We want to find the biaxial strain in the (001) plane at which Zn2SeS (P-4m2) has a phonon-limited electron mobility at 300 K normal to the strained plane of 566.9 cm²/(V s), to within 2.0 cm²/(V s). The calculations use PBEsol in Quantum ESPRESSO. The mobility also draws on other calculations: HSE06 bands from VASP, and GGA electron–phonon couplings from Quantum ESPRESSO. Only the settings -3, -2, -1 and 0 % can actually be computed here.

The first run, at -3 %, gives 579.2 cm²/(V s). We started at the edge of the range and landed too high. From here the search can only go one way, so we try -2 %. This gives 566.6 cm²/(V s). This is within the tolerance, and no further runs are needed.